### Dependence of the minimum optical phonon frequency of W2Mo (CdI2 type) on biaxial strain in the (0001) plane

For W2Mo (CdI2 type), we seek the biaxial strain in the (0001) plane at which the minimum optical phonon frequency comes to 151.3 cm⁻¹ within 0.8 cm⁻¹, using PBEsol calculations in the unnamed plane-wave code. Calculations are available only at -1.5, -0.75, 0, +0.75 and +1.5 %, so the answer must be chosen from these settings.

The first run, at 0 %, gives 159.6 cm⁻¹. The result lies above the target, but one run cannot tell which way the setting should move. A run at -1.5 % gives 167.2 cm⁻¹. The last two points, joined by a straight line, meet the target at roughly +1.64 %. The closest available setting is +1.5 %, with a result of 151.2 cm⁻¹. This meets the target of 151.3 cm⁻¹ within the tolerance, and no further runs are needed.